Which of these 11 crystals that contain magnesium has a minimum direct gap of 3.46 eV, within 0.20 eV? The minimum direct gap is calculated for one candidate at a time with DD-r2SCANH in VASP. The structures come from an earlier relaxation with HSE06. The mean atomic mass of every candidate is already known and listed below.

| candidate | structure | mean atomic mass (u) |
|---|---|---|
| Mg2SeS | P-4m2 | 39.91 |
| MgHgS2 | P3m1 | 72.25 |
| Mg3PN | Pm-3m | 23.58 |
| Mg3SbN | Pm-3m | 41.74 |
| Mg2GeO4 | I-42d | 26.46 |
| MgCdS2 | P3m1 | 50.21 |
| MgZnS2 | P3m1 | 38.45 |
| Mg3Hg2Se5 | I-4m2 | 86.90 |
| Mg3AsN | Pm-3m | 32.37 |
| Mg2PN3 | Cmc2_1 | 20.27 |
| Mg4Te3S | Cm | 64.01 |

For crystals that contain magnesium, the mean atomic mass and the minimum direct gap have mostly moved in opposite directions in earlier results. So we pick candidates with that in mind.

1. We start with Mg2PN3 and get 6.85 eV.
2. That is above the target. A crystal with a higher mean atomic mass should help, so Mg4Te3S (64.01 u) is next, giving 3.48 eV.

That fits the target of 3.46 eV. The crystal is found after two runs.